Matching the volume per atom of Pt (fcc) to a goal through the share of Pt replaced by Pd

At what share of Pt replaced by Pd does the volume per atom of Pt (fcc) come to 15.032 Å³, within 0.020 Å³? Calculations with PBEsol in VASP 6.6.1 answer this. The available settings are limited to 0, 37.5, 50, 75 and 100 %.

We start at 75 % and get 14.625 Å³. Too low so far. To see which way the value moves, we make a second run at 37.5 %, which gives 14.789 Å³. The step was in the right direction, so we keep going and run at 0 %. The result is 15.018 Å³. This lies within the tolerance around the target of 15.032 Å³, and the search stops after three runs.